# Finding the share of C replaced by B at which Hf2TaNbC4 (P2/m) reaches the wanted lattice parameter b

At which share of C replaced by B does the lattice parameter b of Hf2TaNbC4 (P2/m) come to 3.1897 Å, within 0.0010 Å? We answer this with PBEsol calculations in VASP. Runs are possible only at 0, 6.25, 12.5 and 25 %.

Starting at 25 % gives 3.2141 Å.

Result of the first run: too high, at the end of the range of settings. The search therefore continues on the one remaining side, with 6.25 %, which gives 3.1973 Å.

The step helped but fell short, so we go further, to 0 %, which gives 3.1899 Å.

That lies within tolerance of the target of 3.1897 Å. The search ends after three runs.